A beginner's guide to choosing among crystals of space group R-3m that contain arsenic by density of states near the Fermi level

We want to find, among 9 crystals of space group R-3m that contain arsenic, a crystal with a density of states near the Fermi level of 0.164 states/eV per atom, allowing 0.020 states/eV per atom either way. The density of states near the Fermi level is calculated for one candidate after another with PBEsol in FLEUR MaX-R8.1. The structures used here were relaxed beforehand with PBE, another method.

Here is the mean atomic mass of each candidate, known before the search begins.

| candidate | mean atomic mass (u) |
|---|---|
| MgAl2As2 | 45.6 |
| MgTl2As2 | 116.6 |
| MgIn2As2 | 80.8 |
| GdYAs2 | 99.0 |
| GaInAs2 | 83.6 |
| Cd2AsCl | 83.8 |
| CaZrAs2 | 70.3 |
| In2SbAs | 106.6 |
| MgGa2As2 | 62.7 |

Earlier results tell us something helpful about crystals of space group R-3m that contain arsenic: those with a higher mean atomic mass mostly have a higher density of states near the Fermi level. We let this guide the search.

To begin, we take In2SbAs, which gives 0.544 states/eV per atom.

Too high. The next candidate should have a lower mean atomic mass, so we take MgGa2As2, at 62.7 u, and get 0.096 states/eV per atom.

A linear estimate from the last two results suggests a mean atomic mass of about 69.4 u. Among the crystals still left, CaZrAs2 is nearest, at 70.3 u. Its result is 0.174 states/eV per atom.

This crystal matches the target closely enough, and the search is complete.